Among 13 crystals of space group P-4m2, I wanted one with a Young's modulus of 45.1 GPa, to within 6.0 GPa. The Young's modulus was calculated with PBEsol in VASP for one candidate at a time.

The table below gives the volume per atom of each candidate, taken from earlier calculations.

```
candidate   volume per atom (Å³)
Y3GaN4                      16.0
MgZnTe2                     30.6
AlInBi2                     34.9
Ga3AlAs4                    22.8
Ti2NiPtGe2                  16.0
ZnBeS2                      16.6
Al2Ga3InN6                  11.7
KMgScN2                     18.9
GaIn3P4                     24.0
Al4Bi3As                    29.5
Ga3CuP2Te2                  23.3
Sc2NiPdSb2                  19.6
CsKMgSe2                    33.5
```

For crystals of space group P-4m2, earlier results point to a pattern: a larger volume per atom usually comes with a lower Young's modulus. That is what I went by here.

I started with ZnBeS2, which gives 118.8 GPa.

To bring the value down I chose GaIn3P4, with a larger volume per atom (24.0 Å³). It gives 91.9 GPa.

That is too high, so next is a crystal with a larger volume per atom: Al4Bi3As, with 29.5 Å³. It gives 62.6 GPa.

The linear estimate from the last two points gives a volume per atom of about 32.8 Å³. Of the remaining crystals, CsKMgSe2 comes closest at 33.5 Å³, with 23.5 GPa.

From a linear estimate over the last two runs, the volume per atom should be about 31.3 Å³. The closest remaining candidate is MgZnTe2 at 30.6 Å³, which gives 42.9 GPa.

That matches the target of 45.1 GPa within the tolerance, so this crystal is the one, found after five runs.